Step by step: choosing the strain along [1-100] under uniaxial stress for a wanted volume per atom in HfPtSnSe6 (P3m1)

Suppose we need the volume per atom of HfPtSnSe6 (P3m1) to be 23.342 Å³, to within 0.010 Å³. At which strain along [1-100] under uniaxial stress does that happen? Calculations with PBE+D3(BJ) in VASP 6.6.1 can tell us. In this tutorial, the only settings we can run are -1, 0, +1 and +2 %.

To begin, a run at +1 % yields 23.415 Å³. So far the value is too high. Since stretching a crystal usually gives it more volume, the next setting should lie on the side this points to, so we try 0 %. It gives 23.341 Å³. This result is close enough to the target of 23.342 Å³, and the search stops here after two runs. By interpolating between the runs, we estimate that exactly 23.342 Å³ is reached at about +0.01 %.